**Screening crystals that contain selenium for a target band gap**

Which of 15 crystals that contain selenium reaches a band gap of 1.6 eV, within 0.1 eV? Candidates are calculated one after another with r2SCAN in VASP. The formation energy of each candidate is known from earlier calculations and is listed below.

| candidate | structure | formation energy (eV/atom) |
|---|---|---|
| Ca5Se4S | Immm | -2.342 |
| Ag2HgSiTeSe2O | Cm | -0.485 |
| Zn3Cd3Te4SeS | P1 | -0.604 |
| ZnCuAgSiSe4 | I-4 | -0.452 |
| Si4Se7S | C2 | -0.534 |
| Pt4Se3S | Pm-3m | -0.046 |
| Cd5TeSe3S | Pm | -0.704 |
| AlCuSeS | Pmm2 | -0.852 |
| Ge4Se3S | P4/mmm | -0.133 |
| Be4Se3S5 | P1 | -0.477 |
| PtPb3TeSe3 | P4/mmm | -0.285 |
| Cu3BiSe4 | C2/m | -0.169 |
| Cd4Hg2Te4SeS | C2 | -0.459 |
| Cd5Te3SeS | Pm | -0.614 |
| Ag2HgSiTe3Se | Cm | -0.178 |

Earlier results for crystals that contain selenium show that those with a higher formation energy mostly have a smaller band gap. This guides the choice of the next candidate. Candidate one, Cd4Hg2Te4SeS, yields 0.5 eV. The value is too low. AlCuSeS, whose formation energy is lower at -0.852 eV/atom, gives 1.6 eV. That meets the target within the tolerance. This crystal is the one sought, and the search ends here.